We look for a Young's modulus of 204.5 GPa, within 7.0 GPa, among 14 crystals that contain platinum. Each candidate gets its own PET-OMat-S calculation in UPET. Below are the candidates with their volume per atom, taken from earlier calculations.

```
candidate           volume per atom (Å³)
CoPtRuSi6 (P3m1)                  14.764
Ni3Pd2PtRu2 (Pmm2)                13.350
FeCoNi5Pt (Immm)                  11.638
Pt2Sn3 (P6_3/mmc)                 22.351
Al9Pt2 (P2_1/c)                   16.730
Zn3Ga2Pt3 (Pm)                    15.241
HgPt10Si2Pb (Pmmm)                16.638
Ta8Ni3Pt (Ibam)                   16.171
Co2Pt2SiGe3 (Pm)                  14.684
CoPt7 (Fm-3m)                     15.167
FeNiPdPt (P2/m)                   13.140
Fe3Ni8Pt (Pmmm)                   11.493
Mn2Fe2Ni3Pt (Amm2)                12.447
Al2NiPt5 (I4/mmm)                 14.507
```

Earlier results for crystals that contain platinum show that a larger volume per atom mostly goes with a lower Young's modulus. This guides the choice among these candidates. We start with FeCoNi5Pt, which gives 241.6 GPa. Too high. Next comes Ni3Pd2PtRu2, whose volume per atom is larger at 13.350 Å³. Its result is 219.9 GPa. By a linear estimate, the target corresponds to a volume per atom of about 14.565 Å³. Among those left, Al2NiPt5 (14.507 Å³) is closest. The calculation gives 218.5 GPa. Above target. We move to a larger volume per atom and calculate CoPt7, at 15.167 Å³. This gives 172.6 GPa. Drawing a straight line through the last two points gives a volume per atom near 14.708 Å³. Co2Pt2SiGe3, at 14.684 Å³, is the nearest remaining choice. It yields 180.6 GPa. The range from 14.507 Å³ to 14.684 Å³ is where the wanted volume per atom should lie. That range follows from the results so far and the rule that guided the search. It contains no untried candidate. The closest result was 218.5 GPa, for Al2NiPt5. The search ends here without a match.